Effective hole mass of In2S3 (Cc) as a function of strain along [010] under uniaxial stress

The target is an effective hole mass of 1.112 mₑ for In2S3 (Cc), within 0.007 mₑ. To find the strain along [010] under uniaxial stress that gives it, runs with HSE06 in VASP were made. At present, runs can be set up at -4.5, -3, -1.5 and 0 % only.

The first run, at 0 %, gives 1.033 mₑ. A value that is too low, from a first run at an extreme setting, leaves settings on one side only. Next in line was -3 %, which gave 1.108 mₑ. This lies within the tolerance, and the search ends here.